**Search among crystals that contain scandium for a target effective hole mass**

Search over 11 crystals that contain scandium for an effective hole mass of 0.27 mₑ, to within 0.03 mₑ. Calculations: PBE in VASP, one crystal at a time.

The candidates and their band gaps, known from earlier runs:

```
candidate,band gap (eV)
ScGa3In4N8 (Pm),0.48
YSc2Al3O9 (Cmmm),1.61
CaSc2ZrO6 (R32),3.15
YSc2Al3N6 (C2/m),0.84
LaYSc2O6 (P4/mmm),2.56
La2ScFeO6 (R-3),0.48
ScNbPb2O6 (Amm2),2.86
YSc2AlN4 (Cccm),0.45
Sc2TaNbO8 (P1),2.63
ScAl2Ga2N5 (P-1),2.14
YSc2In2N5 (Cm),1.23
```

For crystals that contain scandium, a larger band gap has mostly gone with a larger effective hole mass in earlier results. This guides the choice here. Run 1: YSc2Al3O9, with an effective hole mass of 0.72 mₑ. That is above the target. Moved to a smaller band gap with YSc2Al3N6, at 0.84 eV. Result: 0.30 mₑ. This crystal meets the target of 0.27 mₑ. Search ended after two runs.